# Finding the biaxial strain in the (001) plane that gives ScN (rock salt) a target mean nearest-neighbour distance

I wanted to find the biaxial strain in the (001) plane at which ScN (rock salt) has a mean nearest-neighbour distance of 2.220 Å, give or take 0.004 Å, and used r2SCAN in GPAW to get there. For this I'm restricted to runs at -3.6, -2.4, -1.2 and 0 %.

At 0 % the first calculation gives 2.249 Å.

At this point the value is too high. Since stretching a crystal usually moves its atoms apart, I moved to -2.4 %, which gave 2.195 Å.

From a linear estimate on the last two runs, the target should be at about -1.3 %. I went with -1.2 %, the nearest option, and it gives 2.222 Å.

Since this is within the tolerance, I ended the search here.

The table below lists all of these runs in the order I ran them.

| strain (%) | mean nearest-neighbour distance (Å) |
|---|---|
| 0 | 2.249 |
| -2.4 | 2.195 |
| -1.2 | 2.222 |